Finding the pressure that gives Hf2WMoN4 (C2/m) a target lattice parameter a

The goal is the pressure that brings the lattice parameter a of Hf2WMoN4 (C2/m) to 12.5765 Å, within 0.0020 Å. We calculate with PET-OMAD-S in UPET. The data set contains runs at 0, 1.5, 3 and 4.5 GPa only.

The first run, at 0 GPa, gives 12.6215 Å. Because the value is too high and pressure usually shortens the lattice parameters, the search chooses 1.5 GPa next. That run returns 12.6065 Å. From a linear estimate through the last two points, the target lies near 4.5 GPa. We take 4.5 GPa, the nearest setting, and get 12.5777 Å. That matches the target of 12.5765 Å within the tolerance, and the search ends after three runs.